### Screening crystals of space group R-3 for a chosen minimum direct gap

Out of 11 crystals of space group R-3, we wanted the one whose minimum direct gap is 1.95 eV, give or take 0.10 eV. Each candidate was calculated in turn with r2SCAN+rVV10, using the unnamed plane-wave code.

Here is the formation energy of each candidate, taken from earlier calculations:

| candidate | formation energy (eV/atom) |
|---|---|
| MgTiO3 | −3.30 |
| Cd4SiGeSn2O12 | −1.80 |
| La2TiPbO6 | −3.09 |
| Sc2O3 | −3.83 |
| TaNbH2O6 | −2.16 |
| MgNiO3 | −1.80 |
| Ba2LaTaO6 | −3.44 |
| CdSiO3 | −2.28 |
| Y2ZnNiO6 | −2.60 |
| TiZnO3 | −2.71 |
| Li2TaNbO6 | −2.89 |

For crystals of space group R-3, earlier results suggest a trend: the formation energy and the minimum direct gap tend to move in opposite directions, so those with a higher formation energy mostly have a smaller minimum direct gap. This guides which one to pick. The first candidate is TiZnO3, and its minimum direct gap comes out at 3.50 eV. Too high, so the next choice is a crystal whose formation energy is higher. That is Cd4SiGeSn2O12, at −1.80 eV/atom, and it comes out at 1.92 eV. This is close enough to the target of 1.95 eV, so the search ends here, after two runs.